At which share of Ru replaced by Co does the lattice parameter c of NiRu2 (P-3m1) reach 6.2801 Å, give or take 0.0050 Å? Calculations with PBEsol in VASP can answer that. Results can be obtained for 0, 5.56, 12.5 and 25 % and nothing in between.

A first calculation at 12.5 % yields 6.2649 Å. That lies below the target. To see which way to go, a second run is made at 25 %, and it gives 6.1965 Å. The last step made things worse, so the search turns back to 5.56 % on the other side. There the result is 6.2827 Å. With this result inside the tolerance, the search is complete after three runs.